The aim of this part of the work was to locate the share of Mg replaced by Pb for which the volume per atom of CaMgGe (half-Heusler) equals 27.88 Å³ within a tolerance of 0.20 Å³. The calculations were carried out with r2SCAN in the unnamed plane-wave code. Since runs are possible only at 0, 25, 50, 75 and 100 %, the answer is restricted to these values.

We began at 100 %, where the calculation yields 30.35 Å³. With the first run at the edge of the range giving too high a value, the search could continue in one direction only, and the run at 75 % then gave 29.10 Å³. Drawing a straight line through the last two points suggests that the target is reached at roughly 51 %. At the nearest available setting, 50 %, the calculation yields 27.95 Å³. The result is thus within the tolerance, and the search concluded after three runs in total.